**The maximum zone-centre phonon frequency without LO shift of crystals of space group R-3m: a targeted search**

This page records a search among 13 crystals of space group R-3m for a maximum zone-centre phonon frequency without LO shift of 755 cm⁻¹ (tolerance 20 cm⁻¹). Each candidate was calculated individually with PBEsol as implemented in the unnamed plane-wave code.

Earlier calculations provide the volume per atom for every candidate, as given in the following table.

```
candidate    volume per atom (Å³)
TaSiB2                      10.99
Ga4InN5                     10.02
TiV2C2                      10.35
HfNbB2                      12.77
Cs4GeSnCl12                 30.25
Ta2BP                       13.86
HgAsSe2                     22.27
MgSn2As2                    23.61
Ti3Co4Rh                    12.27
AgSnBi                      28.00
CuAgCl2                     17.74
K4PI                        43.06
TaSiC2                       9.68
```

Earlier results for crystals of space group R-3m show that those with a larger volume per atom mostly have a lower maximum zone-centre phonon frequency without LO shift. This tendency guides the choice of the next candidate.

A first calculation on Ti3Co4Rh yields 337 cm⁻¹.

As the result falls short of the target, the search moves to a smaller volume per atom. The next candidate, TaSiC2 (9.68 Å³), yields 746 cm⁻¹.

This crystal meets the target within the tolerance and is the one sought.